**Which of the films that contain potassium has the wanted ionisation energy**

There are 13 films that contain potassium to choose from. The aim is an ionisation energy of 3.4 eV, within 0.2 eV. Candidates are calculated one after the other with PBE in CP2K.

The band gap of every candidate is known from earlier calculations. It is shown below.

\begin{tabular}{lrrr}
\hline
candidate & crystal structure & film & band gap (eV) \\
\hline
KAlClF3(100) & – & 7 Å, Cl at the surface & 5.119 \\
K2Sn2SbAs(11-20) & P3m1 & 6.5 Å & 0.536 \\
KTiS2(11-20) & R-3m & 3.7 Å & 0.415 \\
K2PtF6(10-10) & P-3m1 & 20.4 Å & 2.446 \\
KAlBrF3(100) & – & 7 Å, Br at the surface & 4.538 \\
K2Si2Pb2O7(10-10) & P-3 & 14.9 Å & 3.111 \\
KNa2AuO2(001) & Pnnm & 4.0 Å & 1.427 \\
K3Ca3Se2C3O7F3(11-20) & – & 8 Å, Se at the surface & 2.670 \\
Rb2KScH6(110) & Fm-3m & 13.0 Å & 2.728 \\
RbKY2F8(11-20) & – & 8 Å, Rb at the surface & 6.455 \\
KIn2AgSe2(11-20) & P-3m1 & 8.1 Å & 0.563 \\
K5Br2Cl3(100) & C2/m & 6.6 Å & 3.080 \\
KYS2(11-20) & R-3m & 8.1 Å & 2.518 \\
\hline
\end{tabular}

Earlier results for films that contain potassium show a pattern. Those with a larger band gap mostly have a higher ionisation energy. This guides our choice among them.

The first candidate is K2Si2Pb2O7(10-10). Its ionisation energy comes out at 4.7 eV. The value is too high. We therefore choose a crystal with a smaller band gap. That crystal is K2PtF6(10-10), with 2.446 eV. It gives 5.8 eV. The value for K2PtF6(10-10) went away from the target. This contradicts the rule of thumb. The band gap is only part of the picture. The search goes on from here. Since the result is too high, the next candidate has a smaller band gap. It is KTiS2(11-20), whose band gap is 0.415 eV. The calculation gives 3.4 eV. The value meets the target of 3.4 eV. The search ends with this crystal.